# Tuning the volume per atom of BaPd2As2 (I4/mmm) by biaxial strain in the (001) plane

To find the biaxial strain in the (001) plane at which BaPd2As2 (I4/mmm) had a volume per atom of 21.22 Å³, within 0.03 Å³, a series of PBEsol calculations was run in VASP. The calculations were restricted to the settings 0, +1.2, +2.4 and +3.6 %, and no other values were accessible.

A first run was made at 0 % and gave 20.78 Å³. The result up to this point had been too low. As stretching a crystal usually gives it more volume, +1.2 % lay on the side that should correct this, and it gave 20.99 Å³. A linear estimate from the last two runs put the target at about +2.5 %, so the next run was made at the nearest available setting, +2.4 %. It gave 21.20 Å³. The search was therefore finished, having reached 21.22 Å³ within the tolerance.